Goal: find a crystal among 13 films with (11-20) faces that contain phosphorus with an ionisation energy of 6.0 eV ± 0.1 eV. Each candidate gets its own r2SCAN run in VASP. Here is the band gap for each candidate, taken from earlier calculations.

| candidate | crystal structure | film | band gap (eV) |
|---|---|---|---|
| GaP(11-20) | wurtzite | 5.7 Å | 1.38 |
| CaCd2P2(11-20) | P-3m1 | 8.5 Å | 1.09 |
| In5Sb2AsP2(11-20) | R3m | 4.4 Å | 1.74 |
| AlP(11-20) | wurtzite | 11.6 Å | 2.23 |
| In3AsP2(11-20) | P3m1 | 6.3 Å | 0.87 |
| Mg2PCl(11-20) | P-6m2 | 13.4 Å | 1.97 |
| AlGeP(11-20) | P3m1 | 9.8 Å | 0.57 |
| K4HgP2(11-20) | R-3m | 8.4 Å | 0.64 |
| Ba2PCl(11-20) | R-3m | 6.9 Å | 0.85 |
| Al4SbAs2P(11-20) | P3m1 | 10.2 Å | 1.40 |
| Ga2In3As3P2(11-20) | R3m | 8.3 Å | 1.50 |
| Al3Ga2Sb4P(11-20) | R3m | 8.5 Å | 1.03 |
| Al3GaInP5(11-20) | R3m | 7.8 Å | 1.69 |

Among films with (11-20) faces that contain phosphorus, a larger band gap has mostly gone with a higher ionisation energy in earlier results, so the search uses that as a guide.

Starting with K4HgP2(11-20), the calculated ionisation energy is 2.8 eV. The result is below the target, so the next candidate should have a larger band gap. AlP(11-20) has 2.23 eV and comes out at 6.0 eV. This result fits, so this crystal is the answer and the search ends.